Using HSE06@PBE in GPAW, we calculate the ionisation energy of 15 films that contain arsenic one at a time until one comes to 5.85 eV, within 0.04 eV. The crystal structures had been relaxed with PBE before these calculations.

The following table summarises what earlier calculations tell us about the band gap of each candidate.

```
candidate,crystal structure,film,band gap (eV)
Ga4In2SbAsP4(100),–,"8 Å, Sb at the surface",1.79
Ga3As2P(010),Imm2,18.0 Å,1.58
GaAlAs2(11-20),R3m,4.1 Å,2.43
AlGa3As2P2(010),Cm,6.0 Å,1.03
Al2Ga3As5(100),Imm2,6.1 Å,0.92
AlInAs2(11-20),R3m,6.3 Å,1.02
KMgAs(100),P4/nmm,4.6 Å,1.60
Ga6As5P(010),Cm,18.2 Å,1.46
Al3As2P(010),Imm2,18.0 Å,1.67
Al3Ga3Sb3As2P(10-10),P31m,18.8 Å,0.99
AlGa2In3As3P3(10-10),P31m,6.2 Å,1.52
AlGa2As3(11-20),P3m1,4.1 Å,2.39
AlGa5As6(010),Cm,6.1 Å,0.94
AlGa2AsP2(11-20),P3m1,4.0 Å,2.65
AlGa2Sb2As(100),Imm2,6.4 Å,0.60
```

Among films that contain arsenic, a larger band gap has mostly gone together with a higher ionisation energy in earlier results. This helps us decide which candidate to try.

1. Our first choice is KMgAs(100). Its ionisation energy is 3.13 eV.
2. Too low, so we move to a larger band gap and try AlGa2AsP2(11-20) (2.65 eV). Its result is 6.05 eV.
3. A straight line through the last two results puts the target at a band gap of about 2.58 eV. Of the candidates left, GaAlAs2(11-20) comes nearest (2.43 eV), and it gives 5.84 eV.

This is the crystal we were looking for, and the search ends here.